## Finding the strain along [100] under uniaxial stress that gives Si2N2O (Cmc2_1) a chosen band gap

At which strain along [100] under uniaxial stress does the band gap of Si2N2O (Cmc2_1) reach 4.72 eV, within 0.02 eV? We answer this with LDA calculations in VASP. We can run the calculation only at -2.4, -1.2, 0, +1.2 and +2.4 %.

We start the search at 0 %, which gives 4.95 eV. The value exceeds the target, and one point alone gives no direction. We therefore run at -1.2 % and find 5.04 eV.

A straight line through the last two runs reaches the target at about +3.1 %. The nearest available setting is +2.4 %, and it gives 4.73 eV. The value falls within the tolerance, which concludes the search.